The aim is to determine the strain along [0001] under uniaxial stress at which the volume per atom of Zr3AlMo2N6 (P3m1) reaches 10.639 Å³ to within 0.010 Å³. The question is addressed through calculations with PET-OMAD-S in UPET 0.3.1. Runs were possible at -3, -1.5, 0, +1.5 and +3 % only, and the discussion below is confined to these settings.

At 0 %, the initial calculation yields a value of 10.687 Å³. At -3 %, the calculation gives 10.601 Å³. This setting was selected because the preceding value was too high and because stretching a crystal usually gives it more volume. Drawing a straight line through the two most recent results, the target would be met at approximately -1.7 %. The calculation is therefore made at -1.5 %, the nearest available setting, and gives 10.637 Å³. This lies within the tolerance, and the search therefore ends after three runs.